Our goal is a crystal with a density of 8.849 g/cm³, within 0.400 g/cm³, among 14 crystals of the NiAs type. With PBE in the unnamed code, we calculate one candidate at a time until we find one.

To guide the choice, the table below lists the mean atomic mass of each candidate, which is already known.

```
candidate  mean atomic mass (u)
BaO                       76.66
NaH                       12.00
ZrC                       51.62
CaO                       28.04
MgO                       20.15
MoGe                      84.29
WSe                      131.41
AgCl                      71.66
SrO                       51.81
CdS                       72.23
KI                        83.00
HfH                       89.75
CoSi                      43.51
AlRu                      64.03
```

We can guide the search with a trend seen in earlier results for crystals of the NiAs type: where the mean atomic mass is higher, the density is mostly higher as well.

As a first candidate we take HfH, which gives 12.567 g/cm³. Since we are above the target, the next candidate should have a lower mean atomic mass. We choose SrO, whose mean atomic mass is 51.81 u, and get 4.973 g/cm³. A straight line through the last two results puts the target at a mean atomic mass of about 71.17 u. Of the candidates left, AgCl is closest, at 71.66 u. It gives 5.426 g/cm³. That falls short of the target, so we move to MoGe, which has a higher mean atomic mass of 84.29 u. The calculation gives 8.721 g/cm³. That makes this crystal the one sought, and no further candidates need to be checked.